The task is to find a crystal with a minimum direct gap of 3.0 eV, within 0.1 eV, among 10 crystals that contain boron. Calculations run one by one with LDA in CP2K.

Known mean nearest-neighbour distances from earlier calculations, listed by candidate:

```
candidate,structure,mean nearest-neighbour distance (Å)
InTlB2O6,R-3,1.54
AlGa2BN4,R3m,1.76
NaBF4,Cmcm,1.54
GaB3As2N2,Pmm2,1.62
Al2GaB2As5,Imm2,2.27
Ga2BP3,P3m1,2.14
ScBS3,R-3c,1.95
Sc2GaBN4,Pm,1.78
AlBP2,P-4m2,2.10
Al3In2BN6,P3m1,1.83
```

Earlier results for crystals that contain boron show a trend. Those with a larger mean nearest-neighbour distance mostly have a smaller minimum direct gap. This guides the choice of the next candidate.

Candidate 1 is Sc2GaBN4. The calculated minimum direct gap is 1.8 eV.

Too low. So the next pick has a smaller mean nearest-neighbour distance. AlGa2BN4, with 1.76 Å, gives 3.1 eV.

This crystal fits. The search is complete after two runs.